To find where the lattice parameter c of ZrAl4C4 (P-3m1) equals 22.043 Å within 0.030 Å, we vary the pressure and calculate each setting with MACE-MPA-0 in MACE. We compute this quantity only at 0, 4, 8, 12 and 16 GPa.

The first run, at 0 GPa, gives 22.231 Å.

So far the value is too high. The known trend that pressure usually shortens the lattice parameters points toward 4 GPa, and the run there produces 22.046 Å.

With this value inside the tolerance around the target of 22.043 Å, the search concludes.